# Locating the strain along [010] under uniaxial stress at which MgZn2CdTe4 (Pmm2) attains a given mean nearest-neighbour distance

The aim was to find the strain along [010] under uniaxial stress for which MgZn2CdTe4 (Pmm2) has a mean nearest-neighbour distance of 2.717 Å, to a tolerance of 0.001 Å. Calculations were carried out with PBE+D3(BJ) in SIESTA. Runs are available at 0, +1.5, +3 and +4.5 % and at no other settings.

An initial calculation at 0 % returned 2.707 Å.
The value obtained so far was too low. Since stretching a crystal usually moves its atoms apart, the next run used +3 %, which gave 2.714 Å.
The last two results, joined by a straight line, point to about +4.3 %. A calculation at the nearest available setting, +4.5 %, gave 2.717 Å.
With this value inside the tolerance, the search was concluded.